Finding the strain along [0001] under uniaxial stress that gives Sc2AlBiO6 (R3) a target density

Here we search for the strain along [0001] under uniaxial stress that brings the density of Sc2AlBiO6 (R3) to 5.89 g/cm³ within 0.01 g/cm³, using PBEsol in Quantum ESPRESSO. Keep in mind that runs are possible only at -2, -1, 0, +1 and +2 %.

We start at 0 % and obtain 5.95 g/cm³. So far the result is too high. We know that stretching a crystal usually lowers its density, and this tells us which side to move to. The next setting is +1 %, and it gives 5.92 g/cm³.

Drawing a straight line through the last two points, we expect the target at about +2.0 %. At +2 %, the nearest setting we can use, the result is 5.89 g/cm³. Since this lies within the tolerance, we stop here.

The following table summarises the runs discussed so far, from first to last.

| strain (%) | density (g/cm³) |
|---|---|
| 0 | 5.95 |
| 1 | 5.92 |
| 2 | 5.89 |